**Selection of a candidate from crystals of three elements on the basis of minimum direct gap**

Which of 10 crystals of three elements has a minimum direct gap of 1.880 eV within 0.100 eV? To answer this, candidates were calculated one after another using r2SCAN as implemented in the unnamed plane-wave code. For all candidates, the mean atomic mass is available beforehand, as listed below.

```
candidate,mean atomic mass (u)
BaZrTe3 (Pnma),122
LaAgO2 (P6_3/mmc),70
Zr2Pb3O7 (I4/mmm),76
Al3BN4 (Cmc2_1),18
HfPtSn (half-Heusler),164
Si3SnO8 (P-4m2),28
HfSn3O8 (P-4m2),55
ZrSi3O8 (Cmmm),25
SrZn2O3 (Cmmm),44
GaAgSe2 (P3m1),84
```

For crystals of three elements, earlier calculations indicate that the minimum direct gap is mostly smaller where the mean atomic mass is higher. This relation informed the order in which candidates were examined. Starting with Si3SnO8, the calculated minimum direct gap is 4.340 eV. Being above the target, this result points to a higher mean atomic mass. BaZrTe3, with 122 u, was therefore calculated next and gives 0.191 eV. A linear estimate from the two most recent results places the target near a mean atomic mass of 84 u. The nearest remaining candidate is GaAgSe2, with 84 u, which yields 0.668 eV. Since the result is too low, a candidate with a lower mean atomic mass was selected, namely SrZn2O3 (44 u), which gives 1.698 eV. The search ended without success. Judging from the values already computed and from the rule by which candidates were chosen, a suitable crystal would have its mean atomic mass in the range 28 u to 44 u. No remaining candidate meets this condition. Of those calculated, SrZn2O3 came closest, at 1.698 eV.